Matching a target minimum direct gap within crystals that contain aluminium

We search 15 crystals that contain aluminium for one with a minimum direct gap of 3.273 eV, within 0.300 eV, and calculate the minimum direct gap with PBEsol in FLEUR for one candidate at a time. These calculations start from structures that we relax beforehand with r2SCAN. The following table gives the known mean atomic mass for each candidate.

| candidate | structure | mean atomic mass (u) |
|---|---|---|
| LaAlO3 | Imma | 42.8 |
| LuAlO3 | Imma | 50.0 |
| Al3SbAs2 | P3m1 | 58.8 |
| Al2SbAs | P3m1 | 62.7 |
| Rb2KAlF6 | Fm-3m | 35.1 |
| AlGaCu2S4 | I-4 | 44.0 |
| TiAlAu | half-Heusler | 90.6 |
| AlAgSe2 | I-42d | 73.2 |
| La2YAl3O9 | P-3m1 | 39.4 |
| Sc3AlN4 | P2_1/m | 27.2 |
| AlGeP | P3m1 | 43.5 |
| K2NaAlF6 | Fm-3m | 24.2 |
| GaAl3N4 | Cm | 25.8 |
| Rb2NaAlF6 | Fm-3m | 33.5 |
| AlCdNO | Pmc2_1 | 42.3 |

The choice follows a trend from earlier results for crystals that contain aluminium: where the mean atomic mass is higher, the minimum direct gap is mostly smaller.

The first candidate is AlGaCu2S4, and its minimum direct gap comes out at 1.207 eV. Too low. We therefore turn to Sc3AlN4, whose mean atomic mass is lower at 27.2 u, and obtain 0.203 eV. For Sc3AlN4, the value moves the wrong way despite its mean atomic mass. So mean atomic mass is not the only factor, and the search continues. We are below the target and move to a lower mean atomic mass: K2NaAlF6, at 24.2 u, yields 7.150 eV. To bring the value down, we take GaAl3N4, a crystal with a higher mean atomic mass of 25.8 u. The result is 3.481 eV. With this result the crystal matches 3.273 eV, and the search stops after four runs.